SevenNet-l3i5 calculations in SevenNet are used to find, among 11 crystals that contain chlorine, one with a bulk modulus of 24.42 GPa. A result within 2.00 GPa counts as a match. Candidates are calculated one by one.

The volumes per atom of the candidates come from earlier calculations. They are as follows.

| candidate | structure | volume per atom (Å³) |
|---|---|---|
| Cu2BrCl | P3m1 | 21.39 |
| CsRbSnCl6 | F-43m | 32.93 |
| BaSrCl2F2 | Imma | 22.48 |
| Ni2NCl | P4_2 | 14.14 |
| HfTiCl6 | Fm-3m | 30.18 |
| KHgCl3 | cubic perovskite | 30.47 |
| Rb6Br5Cl | C2/m | 36.30 |
| Cs2TaCl6 | Fm-3m | 33.75 |
| Na4MgCdCl8 | P2/m | 23.82 |
| Na6BrCl5 | Cmmm | 23.81 |
| Cs2LiLuCl6 | R-3m | 30.10 |

Earlier results for crystals that contain chlorine show that a larger volume per atom mostly goes with a lower bulk modulus. This guides the choice of candidates. Rb6Br5Cl is calculated first. It gives 14.27 GPa. This is too low. A crystal with a smaller volume per atom is next: Cs2TaCl6, with 33.75 Å³. It gives 8.97 GPa. The run for Cs2TaCl6 went the wrong way. The volume per atom evidently does not settle the outcome by itself. Since the value is too low, Cs2LiLuCl6 is calculated next for its smaller volume per atom of 30.10 Å³. The result is 16.81 GPa. Too low. Na4MgCdCl8 is chosen next for its smaller volume per atom of 23.82 Å³. The result is 23.66 GPa. This crystal is the one sought. The search ends.